Here is how I found the biaxial strain in the (010) plane at which CoRu5Mo2 (Amm2) has a mean nearest-neighbour distance of 2.646 Å, to within 0.002 Å. All runs were done with MACE-MPA-0 in MACE. The settings open to us are -1, 0, +1 and +2 %, and no other values can be run.

The first setting was 0 %, with a result of 2.665 Å. The value so far was too high, and since stretching a crystal usually moves its atoms apart, the next setting had to lie on the side that corrects this. I chose -1 %, which gave 2.647 Å. Since this lies within the tolerance, the search was complete after two runs.